**Determination of the pressure giving a set maximum zone-centre phonon frequency without LO shift for CdHgSeS (R3m)**

Target: a maximum zone-centre phonon frequency without LO shift of 259.84 cm⁻¹ within 1.00 cm⁻¹ for CdHgSeS (R3m). Variable: pressure. Calculations: PBEsol, VASP. Only the settings 0, 1, 2 and 4 GPa are available for calculation.

Run 1 (0 GPa): 249.43 cm⁻¹. Since the first run already sat at an end of the range and came out too low, every remaining candidate lies on one side of it. Next: 2 GPa. Result: 262.05 cm⁻¹. Target bracketed by 0 GPa and 2 GPa. Next: 1 GPa, giving 255.80 cm⁻¹. Between 1 GPa and 2 GPa there is no further setting, and the target of 259.84 cm⁻¹ lies between their results. Neither result is within the tolerance. The best available is 2 GPa, which gives 262.05 cm⁻¹. Interpolating linearly gives an estimate of about 1.6 GPa for the target.